Effect of pressure on the maximum zone-centre phonon frequency without LO shift of InAgO2 (R-3m)

This section determines the pressure at which InAgO2 (R-3m) has a maximum zone-centre phonon frequency without LO shift of 706.8 cm⁻¹, within 5.0 cm⁻¹, using PBEsol in VASP 6.6.1. At present, runs can be set up at 0, 5, 10 and 20 GPa only.

Starting at 5 GPa, the calculation yields 632.1 cm⁻¹. Since the value is too low and the direction is not yet known, a second run follows at 0 GPa, giving 600.9 cm⁻¹.

From a linear estimate through the last two runs, the target lies at about 17.0 GPa. The closest setting, 20 GPa, gives 709.2 cm⁻¹. The target of 706.8 cm⁻¹ is met within the tolerance, and no further runs are needed.